Finding a target mean nearest-neighbour distance among crystals of four elements

This search goes through 16 crystals of four elements to find one with a mean nearest-neighbour distance of 2.620 Å within 0.050 Å. Candidates are calculated one by one using rVV10 in VASP.

The table below lists the mean atomic mass of each candidate, which is already known.

| candidate | mean atomic mass (u) |
|---|---|
| VMoSe3S (P3m1) | 69.31 |
| ScGe2SbTe5 (P3m1) | 105.55 |
| MoSnSe3S (P3m1) | 80.61 |
| Ti2SiGeO8 (I-4m2) | 27.04 |
| TiSi3SnC3 (P3m1) | 35.86 |
| ScPbAsI2 (P-6m2) | 116.18 |
| YPbI2N (P-6m2) | 112.78 |
| TaW3Se2S6 (P3m1) | 90.23 |
| Ti4AlGaC2 (P-6m2) | 39.02 |
| Ge2Te5SeC (P3m1) | 97.14 |
| Ge2Sn4Te3Se3 (P2/m) | 103.32 |
| TiWTe2S2 (P-6m2) | 91.84 |
| ReMo3TeS7 (P3m1) | 68.84 |
| Ti4AlGeC2 (P-6m2) | 39.39 |
| AlGa2B2N5 (Imm2) | 25.81 |
| Si3SnPbC3 (P3m1) | 55.77 |

The choice is guided by what earlier results show for crystals of four elements: where the mean atomic mass is higher, the mean nearest-neighbour distance is mostly larger as well.

We start with YPbI2N, which gives 2.834 Å. The value is above the target, so we go to a lower mean atomic mass. Ge2Te5SeC, with 97.14 u, gives 2.800 Å. That is too high, so we move to a crystal with a lower mean atomic mass: MoSnSe3S, at 80.61 u. It gives 2.654 Å. With this result, the crystal we were after has been found.